Setting the pressure to hit a target minimum direct gap for ScInN2 (R-3m)

The question was which pressure brings the minimum direct gap of ScInN2 (R-3m) to 2.758 eV, give or take 0.010 eV. I answered it with PBEsol runs in VASP 6.6.1. We can only run it at 0, 2, 4 and 6 GPa.

The starting point was 0 GPa, which gave 2.520 eV. Since the first setting sits at the edge of the range and fell short, only one direction is open. I ran 4 GPa next. The result is 2.683 eV.

A straight line through the two latest results hits the target near 5.8 GPa. The nearest setting is 6 GPa, and there the result was 2.759 eV. This lies within the tolerance of the target. The search took three runs.